This brief looks for the biaxial strain in the (001) plane at which Al5Co3 (Pm) has a strain normal to the plane of -1.2 %, to within 0.1 %. The calculations use PET-OMat-S and are run with UPET. For reference, the available settings are -2, -1, +1 and +2 %, and no others.

The search starts at +1 %, with a result of -0.6 %. The current value is too high. From physics, a crystal that is stretched in a plane usually gets thinner across it, so the search steps to +2 %. This gives -1.2 %. This falls within the tolerance, so the search is complete.